Identifying a crystal with a prescribed mean nearest-neighbour distance among crystals that contain scandium

The goal was to identify which of 16 crystals that contain scandium has a mean nearest-neighbour distance of 2.0450 Å to within 0.0300 Å. For this purpose, the mean nearest-neighbour distance was calculated with TM in VASP 6.6.1, one candidate after another.

For all candidates, the mean atomic mass is available in advance and is summarized below.

<table>
<tr><th>candidate</th><th>structure</th><th>mean atomic mass (u)</th></tr>
<tr><td>MgScGa</td><td>half-Heusler</td><td>46.33</td></tr>
<tr><td>CuScO2</td><td>P6_3/mmc</td><td>35.12</td></tr>
<tr><td>Sc2AsTe</td><td>R-3m</td><td>73.11</td></tr>
<tr><td>Sc2AsS</td><td>R-3m</td><td>49.22</td></tr>
<tr><td>ScB2</td><td>P6/mmm</td><td>22.19</td></tr>
<tr><td>ScGa2N3</td><td>Immm</td><td>37.74</td></tr>
<tr><td>ScGa5N6</td><td>P3m1</td><td>39.80</td></tr>
<tr><td>Ba2ScTiO6</td><td>Fm-3m</td><td>46.35</td></tr>
<tr><td>YSc2InN4</td><td>Cmmm</td><td>43.71</td></tr>
<tr><td>Ba2ScZrO6</td><td>Fm-3m</td><td>50.68</td></tr>
<tr><td>ScTaN2</td><td>P6_3/mmc</td><td>63.48</td></tr>
<tr><td>ScVO4</td><td>Cmcm</td><td>26.65</td></tr>
<tr><td>Ba2ScSnO6</td><td>Fm-3m</td><td>53.43</td></tr>
<tr><td>ScAl2</td><td>P6/mmm</td><td>32.97</td></tr>
<tr><td>ScAl5N6</td><td>P3m1</td><td>21.99</td></tr>
<tr><td>SrSc2ZrO6</td><td>P4/mmm</td><td>36.48</td></tr>
</table>

The choice of candidates was guided by earlier results for crystals that contain scandium, in which a higher mean atomic mass mostly goes together with a larger mean nearest-neighbour distance.

The first candidate, YSc2InN4, gives a mean nearest-neighbour distance of 2.3145 Å. This is above the target, so we turned to a crystal with a lower mean atomic mass, namely ScAl2 (32.97 u), which gives 2.7145 Å. The value for ScAl2 departs further from the target, against the expected trend, so the mean atomic mass evidently does not determine the outcome on its own. We nevertheless continued the search. As the value lies above the target, the search continued with ScB2, which has a lower mean atomic mass of 22.19 u and gives 2.0456 Å. This crystal is therefore the one sought, and the search ended after three runs.